We want the biaxial strain in the (001) plane at which K3TeF (Pm-3m) has a strain normal to the plane of -0.88 %, to within 0.10 %. The runs below use PBEsol in GPAW. Keep in mind that the calculations are available at -2.4, -1.2, +1.2 and +2.4 % and at no other settings.

The first run, at +2.4 %, gives -1.09 %.

At this point the result is too low. It is known that a crystal that is stretched in a plane usually gets thinner across it. Following that, the next run uses +1.2 %, and the value there is -0.56 %.

Neither +1.2 % nor +2.4 % gives a result within the tolerance, although the target of -0.88 % falls between them and no setting lies in between. The nearer one is +2.4 %, with -1.09 %. Linear interpolation suggests the target would be reached at about +1.9 %.